Searching over biaxial strain in the (0001) plane for a target band gap in LiAlO2 (R-3m)

I looked for the biaxial strain in the (0001) plane at which LiAlO2 (R-3m) has a band gap of 8.772 eV, allowing 0.040 eV either way, and used G0W0@PBE in VASP 6.6.1 for every run. All structures come from an earlier relaxation with PBEsol, and I used them as they were. The available settings are -0.75, 0, +0.75 and +1.5 %. No runs are possible between or beyond these values.

My first run was at 0 %. It gave 9.281 eV. The result lies above the target, but one run says nothing about the direction, so I added a run at +0.75 %. That gave 9.031 eV. The last two runs put the target at about +1.53 % on a straight line. At +1.5 %, the nearest available setting, I got 8.782 eV. Since this lies within the tolerance, no further runs were needed. The search took three runs in total.

For reference, here are all of these runs in the order they were carried out.

| strain (%) | band gap (eV) |
|---|---|
| 0 | 9.281 |
| 0.75 | 9.031 |
| 1.5 | 8.782 |